The question is which of 8 films with (100) faces reaches an ionisation energy of 5.865 eV, to within 0.100 eV. Each candidate is calculated in turn using r2SCAN in VASP. All structures used here had first been relaxed with PBEsol. Values of band gap from earlier calculations are collected for all candidates in the following table.

| candidate | crystal structure | film | band gap (eV) |
|---|---|---|---|
| NbAlO4(100) | C2/m | 11.6 Å | 3.8 |
| HfSiO4(100) | P4/nbm | 5.0 Å | 5.1 |
| GeO2(100) | P4_32_12 | 10.0 Å | 3.7 |
| Ag2GeS3(100) | Cmc2_1 | 5.8 Å | 1.9 |
| Sc3Ga2N5(100) | C2/m | 9.0 Å | 1.2 |
| AlGa4P5(100) | I-4m2 | 5.8 Å | 0.6 |
| Cd2HgSe2S(100) | Imm2 | 8.5 Å | 1.4 |
| HfO2(100) | – | 8 Å, O at the surface | 4.6 |

The next candidate was chosen using a trend from earlier results for films with (100) faces: a larger band gap mostly goes with a higher ionisation energy. The first calculation, for AlGa4P5(100), gives 5.666 eV. Since the value is too low, the next candidate is Sc3Ga2N5(100), with a larger band gap of 1.2 eV. Its result is 4.414 eV. Against the rule of thumb, Sc3Ga2N5(100) gives a result further from the target. The band gap alone therefore does not decide the outcome, and the search goes on. Since the value is too low, the next candidate is GeO2(100), with a larger band gap of 3.7 eV. Its result is 8.749 eV. A linear estimate from the last two results points to a band gap of about 2.0 eV. The closest remaining candidate is Ag2GeS3(100), with 1.9 eV, which gives 5.848 eV. This crystal meets the target within the tolerance, which ended the search after four runs.